Target: a minimum direct gap of 1.518 eV (tolerance 0.007 eV) for Al2AsP (P-4m2), to be reached by adjusting the biaxial strain in the (001) plane. Method optB86b-vdW, code VASP. Calculations are limited to -2.4, -1.2, 0, +1.2 and +2.4 %.

At 0 %, the result is 1.479 eV. The value is too low, and a single point gives no direction. A second run at +1.2 % gives 1.396 eV. Wrong direction. The next run, at -2.4 %, lies on the opposite side and yields 1.516 eV. That meets the target of 1.518 eV. Search complete.